Control of the minimum direct gap of LiGaTe2 (R3m) by way of the thickness of a film with (11-20) faces

This search looks for the thickness of a film with (11-20) faces at which the minimum direct gap of LiGaTe2 (R3m) equals 0.33 eV, with a tolerance of 0.05 eV. The calculations are done with PBE in CP2K 2026.2. Only the settings 6.6, 11, 15.4 and 19.8 Å can be computed.

At 6.6 Å, the starting point, the result is 1.06 eV.
A value too high at the extreme setting leaves settings on one side only. Of these, 15.4 Å comes next. Its result is 0.33 eV.
The search ends here, after two runs. The result is within the tolerance.